This entry documents a search among 11 crystals that contain mercury for a bulk modulus of 71.0 GPa (tolerance 3.0 GPa), evaluating candidates individually with PBEsol in the unnamed code. Earlier calculations give the following values of volume per atom for the candidates.

| candidate | structure | volume per atom (Å³) |
|---|---|---|
| ZnCdHgTe3 | Imm2 | 32.073 |
| Mg3Hg3Te4Se2 | P3m1 | 31.537 |
| Ag2HgSiTe4 | I-42m | 30.574 |
| NaHgP | P6_3mc | 25.265 |
| Zn2CdHgSe2S2 | Pm | 23.588 |
| Ca3HgO4 | P4/mmm | 13.696 |
| MgCdHg3S5 | Imm2 | 24.623 |
| Cd3HgSe3S | R3m | 27.404 |
| Mg2ZnHgTe2S2 | Fmm2 | 26.863 |
| Cu2HgSiSe3S | Cm | 21.172 |
| Cd2HgO3 | R-3m | 14.931 |

In earlier results for crystals that contain mercury, the bulk modulus was mostly lower when the volume per atom was larger. This tendency is used to select among the candidates. The first candidate is MgCdHg3S5, with a bulk modulus of 59.6 GPa. Too low, so the search moves to a smaller volume per atom. Cu2HgSiSe3S, with 21.172 Å³, gives 72.4 GPa. With this result the target of 71.0 GPa is met within the tolerance, and this crystal is therefore the answer.